## Search over share of S replaced by Se for a target band gap of MoS2 (single layer)

The aim was to find the share of S replaced by Se at which the band gap of MoS2 (single layer) reached 1.828 eV, within 0.020 eV. Each run was an LDA calculation in Quantum ESPRESSO 7.5. The settings open to the runs were limited to 0, 25, 50, 75 and 100 %.

The first calculation was done at 100 % and gave 1.633 eV. The value from the first run, made at the edge of the available settings, was too low. This left settings on one side only. 75 % came next and gave 1.642 eV. Continuing the same way, the next run was made at 50 %, giving 1.755 eV. The straight line through the two latest points met the target at about 34 %. At 25 %, the nearest available setting, the result was 1.776 eV. Still short of the target, the search went further in the same direction, to 0 %. The value there was 1.875 eV. Between the adjacent settings 0 % and 25 %, the result passed through 1.828 eV without either value landing within the tolerance. The recorded best was 0 %, with 1.875 eV. On a straight line between the two results, the target would be reached at about 12 %.